The task is to find the strain along [100] under uniaxial stress at which the transverse strain of NiPd2RuSi4 (Pm) reaches −0.99 %, within 0.10 %. We answer this with PBEsol calculations in VASP 6.6.1. Runs can only be done at the following settings: -2.4, -1.2, +1.2 and +2.4 %.

We start at −1.2 % and get 0.52 %. We know that a crystal that is stretched in one direction usually shrinks across it. With the current value too high, that points towards +2.4 %, and the run there gives −0.93 %. This value is close enough to the target, and we stop after two runs.